The question was which of 10 crystals that contain aluminium had a band gap of 4.95 eV, within 0.20 eV. We calculated the band gap one candidate at a time, with SCAN in VASP. Earlier work had computed the mean nearest-neighbour distance for all candidates. The values follow.

| candidate | structure | mean nearest-neighbour distance (Å) |
|---|---|---|
| YAlN2 | R-3m | 2.204 |
| NbAl5Co4 | P4/mmm | 2.476 |
| InAlSb2 | P3m1 | 2.713 |
| AlGa3SbP3 | R3m | 2.390 |
| Y2Sc5AlN8 | C222 | 2.232 |
| BaAlSiH | P3m1 | 2.142 |
| AlBN2 | P3m1 | 1.638 |
| AlGaInN3 | Cm | 1.942 |
| LaAlO3 | cubic perovskite | 2.046 |
| Nb3Al | Pm-3n | 2.659 |

Earlier results for crystals that contain aluminium showed a pattern. Those with a larger mean nearest-neighbour distance mostly had a smaller band gap. This guided the choice.

First came YAlN2. Its band gap was 1.06 eV. Below the target. A crystal with a smaller mean nearest-neighbour distance was needed. We took AlBN2 (1.638 Å), which gave 4.85 eV. That result lay within the tolerance. This was the crystal looked for, found after two runs.